For ZrHfO4 (P4/mmm), we look for the pressure that gives a minimum direct gap of 3.546 eV, accepting a deviation of 0.008 eV. The runs are done with FLEUR at the PBE level. All structures come from a preceding relaxation carried out with PBEsol. Keep in mind that calculations are possible at 0, 5, 10 and 15 GPa and at no other settings.

The first run, at 5 GPa, gives 3.482 eV. This is too low, and one point alone does not tell us which way to move. The second run, at 10 GPa, gives 3.529 eV.

The direction was right, but the step was too short. The next run is at 15 GPa, further on. It gives 3.571 eV. Between 10 GPa and 15 GPa there is no further setting to try. Their results bracket the target of 3.546 eV, but neither lies within the tolerance, so the search stops here. We report 10 GPa as the closest, with 3.529 eV, and note that a linear interpolation places the target at about 12.0 GPa.